This search goes through 8 films with (11-20) faces that contain arsenic until one reaches a work function of 3.82 eV within 0.03 eV. Calculations use PBE in Quantum ESPRESSO, one candidate at a time. Earlier calculations give the following values of mean nearest-neighbour distance for the candidates.

| candidate | crystal structure | film | mean nearest-neighbour distance (Å) |
|---|---|---|---|
| CoNiAs2(11-20) | P-3m1 | 5.4 Å | 2.307 |
| NiAs(11-20) | NiAs type | 7.3 Å | 2.362 |
| ScAlAs2(11-20) | R-3m | 5.7 Å | 2.612 |
| La2Au2SnAs(11-20) | P-6m2 | 7.0 Å | 2.822 |
| AlBAs2(11-20) | R3m | 5.6 Å | 2.168 |
| TiAs(11-20) | P6_3/mmc | 3.7 Å | 2.509 |
| B4AsPN2(11-20) | R3m | 7.4 Å | 1.646 |
| BeGeAsP(11-20) | R3m | 5.7 Å | 2.231 |

Earlier results for films with (11-20) faces that contain arsenic show that those with a larger mean nearest-neighbour distance mostly have a smaller work function. This guides the choice of the next candidate.

The first candidate is B4AsPN2(11-20), with a work function of 4.61 eV. The result is above the target. We move to a larger mean nearest-neighbour distance and try BeGeAsP(11-20) (2.231 Å), which gives 5.39 eV. Contrary to the rule of thumb, BeGeAsP(11-20) moved the result away from the target. The mean nearest-neighbour distance alone does not decide. Since the value is too high, we choose ScAlAs2(11-20), whose mean nearest-neighbour distance is larger at 2.612 Å. The result is 4.12 eV. A straight line through the two latest results suggests a mean nearest-neighbour distance of about 2.702 Å. The next run is for La2Au2SnAs(11-20), at 2.822 Å, and gives 3.84 eV. This is within tolerance: La2Au2SnAs(11-20) gives 3.84 eV for a target of 3.82 eV, after four runs.